Searching crystals of two elements for a wanted band gap

The task is to find which of 13 crystals of two elements has a band gap of 1.468 eV, within 0.200 eV. For this, the band gap of one candidate after another is calculated with B1WC, using VASP. Before these calculations, the crystal structures had been relaxed with r2SCAN.

Before the search is started, the mean atomic mass is known for every candidate, as shown below.

| candidate | mean atomic mass (u) |
|---|---|
| Nb2O5 (C2/m) | 38.0 |
| BAs (R-3m) | 42.9 |
| HfSe2 (P2_1/c) | 112.1 |
| AlAs (wurtzite) | 51.0 |
| SiO2 (rutile) | 20.0 |
| SiSe2 (C222_1) | 62.0 |
| Al2O3 (R-3c) | 20.4 |
| MgTe (NiAs type) | 76.0 |
| SiO2 (C222_1) | 20.0 |
| Si9Sn (I-4) | 37.1 |
| MgTe (rock salt) | 76.0 |
| BP (R-3m) | 20.9 |
| SrO (rock salt) | 51.8 |

Earlier results for crystals of two elements show that those with a higher mean atomic mass mostly have a smaller band gap. This is used to guide the choice of the next candidate.

1. To begin with, the band gap of Si9Sn is calculated. It is 1.257 eV.
2. The value is too low. The next candidate is therefore BP, whose mean atomic mass of 20.9 u is lower, and 1.574 eV is found for it.

The crystal that was sought has thus been found.